Among 10 crystals that contain copper, one with a minimum direct gap of 0.51 eV within 0.10 eV is sought. Candidates are calculated one after another using PBE+U in VASP. A relaxation with PBEsol preceded these calculations and supplied the crystal structures.

The table below lists the candidates together with their known mean atomic mass.

| candidate | mean atomic mass (u) |
|---|---|
| InCuSe2 (I-42d) | 84.08 |
| Cs2AlCuCl6 (Fm-3m) | 56.90 |
| CuCl (I4_1/amd) | 49.50 |
| MgCu2SnTe4 (I-4) | 97.56 |
| GaInCu2O4 (P-3m1) | 46.95 |
| Cs2YCuCl6 (Fm-3m) | 63.10 |
| Cu6MoSnS8 (Pm) | 53.28 |
| Cu2Ag3Cl5 (C2/m) | 62.80 |
| MgCuHBr2 (P2/m) | 49.73 |
| Cs2InCuCl6 (Fm-3m) | 65.69 |

For crystals that contain copper, previous results show a smaller minimum direct gap in most cases where the mean atomic mass is higher. This relation directs the search.

For the first candidate, Cs2YCuCl6, the calculation gives 3.75 eV. As the result exceeds the target, the next candidate has a higher mean atomic mass. This is MgCu2SnTe4, at 97.56 u, which gives 0.20 eV. Since the result is too low, InCuSe2 is chosen next for its lower mean atomic mass (84.08 u). Its calculation yields 0.30 eV. As the result falls short of the target, the next candidate has a lower mean atomic mass. This is Cs2InCuCl6, at 65.69 u, which gives 0.49 eV. This crystal thus meets the target of 0.51 eV within the tolerance and ends the search after four runs.